# Biaxial strain in the (001) plane and the maximum atomic spin moment of MnAlInNi (P4/mmm)

Calculations with WC in FLEUR show at which biaxial strain in the (001) plane the maximum atomic spin moment of MnAlInNi (P4/mmm) comes to 2.82 μB, within 0.01 μB. The crystal structures had been relaxed with PBE before these calculations. The available settings are 0, +1, +2 and +3 %. No others can be used.

We start at 0 %. The result is 2.74 μB.

The search started from an extreme setting. That run gave a value that was too low. All remaining settings therefore lie on one side. The next choice was +1 %, which gave 2.80 μB.

The step helped but was too small. Going on to +2 % gives 2.86 μB.

No setting meets the target of 2.82 μB. It falls between the results for +1 % and +2 %, which are neighbours. Both miss the tolerance. +1 % comes closest, at 2.80 μB. Linear interpolation places the target near +1.3 %.